Searching crystals of space group R3m that contain sulfur for a chosen Young's modulus

To find a Young's modulus of 31.9 GPa, within 1.0 GPa, among 11 crystals of space group R3m that contain sulfur, we evaluate the candidates one at a time with PET-OMat-S+D3(BJ) in UPET. The table below collects the formation energy of every candidate, taken from earlier calculations.

```
candidate,formation energy (eV/atom)
BiSb3S6,-0.373
In4Se3S,-0.513
Zn3HgSeS3,-0.640
Cd3HgTe3S,-0.335
Cd4HgS5,-0.585
BiSbSeS2,-0.391
Mg5TeSe2S2,-1.223
InBiS3,-0.564
ScSbTe2S,-0.698
InSbTe2S,-0.228
Sb2Te2S,-0.166
```

Among crystals of space group R3m that contain sulfur, a higher formation energy mostly goes with a lower Young's modulus, as earlier results show. The search uses this to pick candidates. The search starts with Zn3HgSeS3, whose Young's modulus comes out at 67.9 GPa. The value lies above the target, and Sb2Te2S, with a higher formation energy of -0.166 eV/atom, comes next. The calculation yields 32.1 GPa. This meets the target of 31.9 GPa, so this crystal is the one sought.